AlB2As3 (P-3m1): setting the lattice parameter a by pressure

Goal: find the pressure at which AlB2As3 (P-3m1) has a lattice parameter a of 3.318 Å within 0.001 Å, using LDA calculations in CP2K. Sampling is restricted to 0, 0.5, 1 and 1.5 GPa, with nothing in between.

With 0.5 GPa as the starting point, the value is 3.328 Å. The value so far is too high. Since pressure usually shortens the lattice parameters, the next run moves to 1 GPa, which gives 3.323 Å.

Following a straight line through the last two runs leads to about 1.50 GPa. At 1.5 GPa, nearest to that, the result is 3.318 Å. The target of 3.318 Å is met within the tolerance, and the search is complete after three runs.